**Finding the biaxial strain in its plane that gives Nb2CO2 (single layer) a target mean nearest-neighbour distance**

We look for the biaxial strain in its plane at which Nb2CO2 (single layer) has a mean nearest-neighbour distance of 2.1261 Å, within 0.0020 Å, and run PBEsol calculations in CP2K to find it. For this question, the data set offers runs at -2, -1, 0, +1 and +2 % and nowhere else.

Starting at −2 %, the calculation gives 2.0955 Å. So far the result is too low. Because stretching a crystal usually moves its atoms apart, the next run uses −1 % and obtains 2.1019 Å. A linear estimate from the last two runs puts the target near +2.8 %. We run at +2 %, the closest setting available, and obtain 2.1270 Å. With this result inside the tolerance, the search is complete.